Target: band gap = 1.8 eV ± 0.1 eV. Candidates: 11 crystals that contain hafnium. Method: PBE in Quantum ESPRESSO 7.5, one candidate per run. Before the calculations reported here, each structure was relaxed using PBEsol. The mean atomic mass of each candidate, known beforehand, is given in the table.

| candidate | structure | mean atomic mass (u) |
|---|---|---|
| HfNiSi4 | P2/c | 58 |
| HfGeO4 | P2_1/m | 53 |
| HfGeO4 | P2/c | 53 |
| BaSrHfTiO6 | I-4 | 55 |
| LiHf2InO6 | Pmm2 | 57 |
| HfWCN | R3m | 97 |
| HfWO4 | P2_1 | 71 |
| SrHfAl2O6 | P4/mmm | 42 |
| ZrHfPt2Ge2 | P-4m2 | 134 |
| Hf3Ge3N8 | C2 | 62 |
| Zr2HfTiN4 | I-4m2 | 58 |

In earlier results for crystals that contain hafnium, the band gap mostly falls as the mean atomic mass rises: a higher mean atomic mass goes with a smaller band gap. The candidates are chosen accordingly.

Starting with HfGeO4 (P2_1/m), the calculated band gap is 4.0 eV. The result exceeds the target. The next candidate has a higher mean atomic mass: HfWO4 (71 u), giving 0.0 eV. A straight line through the last two results puts the target at a mean atomic mass of about 63 u. Of the crystals left, Hf3Ge3N8 comes nearest, with 62 u, and gives 1.8 eV. This crystal is the one sought, and the search ends after three runs.